Choice of the biaxial strain in the (0001) plane for a given volume per atom of Al3AsP2 (P-3m1)

This section finds the biaxial strain in the (0001) plane that gives Al3AsP2 (P-3m1) a volume per atom of 17.04 Å³. The tolerance is 0.03 Å³. PBEsol calculations in GPAW are used. Calculations can be done at 0, +1, +2 and +3 % only.

A first calculation at +1 % yields 16.87 Å³. The last result is too low, and stretching a crystal usually gives it more volume. The next setting is +2 %. It yields 17.05 Å³.

The result meets the target of 17.04 Å³ within the tolerance. The search ends after two runs. For exactly 17.04 Å³, interpolation between runs gives a setting of about +1.94 %.